Finding the pressure that gives MoB2 (P6/mmm) the Drude plasma energy we want

For MoB2 (P6/mmm), we look for the pressure that brings the Drude plasma energy to 8.33 eV, within 0.02 eV. Each run uses PBEsol in the unnamed code. We can only run calculations at 0, 4, 8, 12 and 16 GPa, so those are the settings we have to work with.

We start at 16 GPa and get 8.73 eV. Starting at an end of the range, we get a value that is too high. That leaves one direction to search in. 12 GPa comes next and gives 8.64 eV. If we draw a straight line through the last two points, it reaches the target near −1.8 GPa. We run the closest available setting, 0 GPa, and get 8.34 eV. That is within the tolerance, so we stop here after three runs.